**Screening of crystals with the wurtzite structure for a chosen value of the mean nearest-neighbour distance**

Using SIESTA at the vdW-DF-C09 level, I search 16 crystals with the wurtzite structure for a mean nearest-neighbour distance of 2.4259 Å, with a tolerance of 0.0300 Å, calculating one candidate at a time. I use the known mean atomic mass of the candidates, given below, to guide the search.

\begin{tabular}{lr}
\hline
candidate & mean atomic mass (u) \\
\hline
GaAs & 72.32 \\
CdSe & 95.69 \\
SiGe & 50.36 \\
InP & 72.90 \\
SiC & 20.05 \\
BN & 12.41 \\
GaP & 50.35 \\
InAs & 94.87 \\
GeS & 52.34 \\
BeTe & 68.31 \\
InN & 64.41 \\
ZnO & 40.69 \\
AlP & 28.98 \\
GaN & 41.87 \\
BP & 20.89 \\
CuO & 39.77 \\
\hline
\end{tabular}

For crystals with the wurtzite structure, earlier results indicate that the mean nearest-neighbour distance is mostly larger where the mean atomic mass is higher. This guides my choice.

For the first candidate, GaAs, the calculation gives 2.4731 Å. With the result above the target, I move to BeTe, whose mean atomic mass of 68.31 u is lower. The calculation gives 2.4390 Å. This crystal is the one sought, as its value is close enough to 2.4259 Å to meet the tolerance.